Target: an in-plane stress of 4.9 GPa for YInN2 (P4/mmm), within 0.6 GPa. The setting varied is biaxial strain in the (001) plane, and the in-plane stress is calculated with PBE using SIESTA. Only the following settings can be checked: -2, -1, +1 and +2 %.

The first run, at +1 %, gives 2.8 GPa. So far the value is too low, and more stretching needs more tensile stress. On that basis +2 % is next. Outcome: 5.2 GPa. Since this is within tolerance, the search ends after two runs. For reference, interpolation gives about +1.88 % as the setting for exactly 4.9 GPa.